Searching crystals of three elements for a chosen formation energy

We have 12 crystals of three elements and want one with a formation energy of -0.694 eV/atom, within 0.080 eV/atom. The formation energy is calculated for one candidate at a time, with PBE+U using VASP 6.6.1. For each candidate we already know the mean atomic mass, as the following table shows.

```
candidate,structure,mean atomic mass (u)
V2Cu5O6,P1,40
LiMn5F12,Cmmm,28
Cr3AgF10,P6_3mc,32
Fe3ReO6,P2_1/c,45
Eu5Si2Bi2,Cmce,137
Mg3Mn2O7,Cmc2_1,25
Gd3Al2Pt2,Pbcm,131
MnHg4O5,P3m1,94
Eu4Dy6Si17,Imm2,76
Nb2Ni3O8,C2/c,38
Eu4Ir7As6,Im-3m,141
Gd6Fe7Pt16,Fm-3m,154
```

For crystals of three elements, a higher mean atomic mass has mostly gone together with a higher formation energy in earlier results. We use this to decide which candidate to try.

The search starts with Nb2Ni3O8, which gives -2.196 eV/atom. That is too low, so the next candidate should have a higher mean atomic mass: Gd3Al2Pt2, at 131 u. It gives -0.908 eV/atom. A linear estimate from the two most recent results suggests a mean atomic mass of roughly 146 u. The closest candidate left is Eu4Ir7As6, at 141 u, which yields -0.537 eV/atom. A straight line through the last two results puts the target at a mean atomic mass of about 137 u. Of the remaining candidates, Eu5Si2Bi2 comes nearest, with 137 u, and gives -0.623 eV/atom. This matches the target within the tolerance, so this crystal is the one we were looking for.